Selecting a crystal from the crystals that contain arsenic by its band gap

We sought which of 9 crystals that contain arsenic has a band gap of 0.88 eV, within 0.05 eV, calculating the band gap one candidate at a time with PBEsol in Quantum ESPRESSO 7.5. All calculations were carried out on structures that had been relaxed beforehand using r2SCAN.

Each candidate's mean atomic mass, known in advance, is listed below.

```
candidate              mean atomic mass (u)
AlGa5In2As8 (Cm)                       75.3
PdPtAsI (P3m1)                        125.8
Al2In4B2Sb3As5 (Amm2)                  79.7
Ga5In3As8 (Cm)                         80.8
Al4In2As3P3 (Cm)                       54.6
Al5Ga3As8 (P3m1)                       59.0
K3Cu3As2 (R-3m)                        57.2
In5As4N (R3m)                          88.8
AlGa2SbAs2 (Pm)                        73.0
```

The choice among the candidates is guided by earlier results for crystals that contain arsenic, in which a higher mean atomic mass mostly came with a smaller band gap.

A first calculation for Al4In2As3P3 gives 1.18 eV. Being too high, this led us to a candidate with a higher mean atomic mass, namely Al5Ga3As8 (59.0 u), for which the calculation gives 0.85 eV. With this result, the search has found the crystal it was looking for, after two runs.